# Finding the strain along [001] under uniaxial stress at which CaNiSi2O6 (C2/c) reaches a target uniaxial stress

The goal is a uniaxial stress of -2.2 GPa for CaNiSi2O6 (C2/c), within 0.3 GPa, by adjusting the strain along [001] under uniaxial stress. The runs below were done with MACE-MPA-0 in MACE 0.3.16. Only the following settings can be run: -2, -1, +1 and +2 %.

A first run at -1 % comes out at -1.6 GPa.

Here it helps to recall that more stretching needs more tensile stress. The value is currently too high, so the next run uses -2 % and gives -3.3 GPa. The search ends without a match. Settings -2 % and -1 % are neighbours, and their results bracket -2.2 GPa, yet both fall outside the tolerance. Of the two, -1 % comes closest at -1.6 GPa. Interpolating linearly between them puts the target at roughly -1.4 %.